# Matching a wanted effective electron mass among crystals that contain phosphorus

Our task is to find, among 14 crystals that contain phosphorus, a crystal whose effective electron mass is 0.512 mₑ, within 0.010 mₑ. Each candidate is calculated in turn with r2SCAN, using the unnamed code. Earlier calculations give the following values of band gap for the candidates.

\begin{tabular}{lrr}
\hline
candidate & structure & band gap (eV) \\
\hline
Na3PO4 & I-42m & 4.54 \\
Al7Sb2As4P & R3m & 0.87 \\
Na2Mg2SbP & Cm & 0.84 \\
Ga4P3N & P-4m2 & 0.91 \\
B2PN & P-4m2 & 0.68 \\
CuAg2PS4 & I-4 & 1.51 \\
CaCdPF & P4/nmm & 1.64 \\
PbP2H5CI3 & Amm2 & 1.12 \\
Al2Ga2InP5 & Imm2 & 1.74 \\
B5SbAs3P & R3m & 0.64 \\
Ga4In4As7P & Pm & 0.43 \\
Al5Sb3P2 & R3m & 0.77 \\
Ga3As2PO12 & C2 & 4.32 \\
GaBP2 & R3m & 0.71 \\
\hline
\end{tabular}

Earlier results for crystals that contain phosphorus show that those with a larger band gap mostly have a larger effective electron mass. We use this to guide the choice.

We begin with Ga4In4As7P, for which the calculation gives 0.033 mₑ. The value lies below the target. Moving to a larger band gap, we calculate Na3PO4, whose band gap is 4.54 eV, and get 0.508 mₑ. This value is within the tolerance, so this crystal is the one we wanted.